## Adjustment of biaxial strain in the (001) plane to set the density of Cd2SeS (P-4m2)

The density of Cd2SeS (P-4m2) was to be brought to 4.90 g/cm³, within 0.01 g/cm³, by choice of the biaxial strain in the (001) plane. The runs used PET-OMat-S in UPET 0.3.1. Runs were possible only at the following settings: -3, -1.5, 0, +1.5 and +3 %.

A first run at −3 % gave 5.09 g/cm³. Because stretching a crystal usually lowers its density and the value so far was too high, the setting 0 % was tried next. It gave 4.98 g/cm³. The last two runs, joined by a straight line, met the target near +2.2 %. The next run used +1.5 %, as near as was available, and gave 4.94 g/cm³. A linear estimate from the last two runs put the target at about +3.0 %. The run was made at +3 %, the nearest available, and gave 4.90 g/cm³. This was close enough to 4.90 g/cm³, and the search was closed after four runs.